Search among 15 films that contain lead for an electron affinity of 3.47 eV, tolerance 0.06 eV. Method: PBEsol in Quantum ESPRESSO 7.5, one candidate per run.

Earlier runs already give the band gap for all candidates. See the table.

```
candidate          crystal structure                    film  band gap (eV)
Pb6SeS5(100)                    C2/m                  12.6 Å          0.908
CdPbTe2(11-20)                  R-3m                   8.8 Å          0.497
SnPbTeS(11-20)                   R3m                   8.6 Å          0.811
Sn4PbSe5(110)                 I4/mmm                  12.0 Å          0.391
Pb2SeS(11-20)                   P3m1                   5.0 Å          1.716
CdPb3S4(11-20)                  R-3m                   8.2 Å          1.454
SnPb4Se3S2(11-20)               R-3m                   8.5 Å          0.828
ZnPbPN(11-20)                   P3m1                   3.8 Å          0.517
Pb2TeS(11-20)                   P3m1                   8.6 Å          0.598
SnPbTeSe(11-20)                  R3m                   8.8 Å          0.717
Pb5Se3S2(100)                 I4/mmm                   4.3 Å          1.566
Pb5SeS4(11-20)                  R-3m                   8.4 Å          1.197
SnPbF4(001)                        –  8 Å, Sn at the surface          3.799
Pb4Te2SeS(010)                  C2/m                   4.4 Å          1.331
GePb4Te4Se(11-20)                R3m                   6.6 Å          0.464
```

The choice follows a trend seen in earlier results. For films that contain lead, those with a larger band gap mostly have a smaller electron affinity.

1. Pb2TeS(11-20) is calculated first and gives 3.89 eV.
2. The result is above target. We move to a larger band gap and pick Pb4Te2SeS(010) (1.331 eV). Result: 3.43 eV.

The target was 3.47 eV. This crystal meets it, so the search stops.